Sought is the biaxial strain in the (0001) plane at which Co4NiSi10 (R-3m) has a density of 5.002 g/cm³, within 0.010 g/cm³. Calculations with PBEsol in VASP are used. Runs are restricted to 0, +1, +2 and +3 %, and no other settings can be used.

A first run is made at 0 %, giving 5.071 g/cm³.

It is known that stretching a crystal usually lowers its density. With the current value too high, +1 % was therefore chosen next, and 5.007 g/cm³ was obtained.

This is within the tolerance, and the search ends.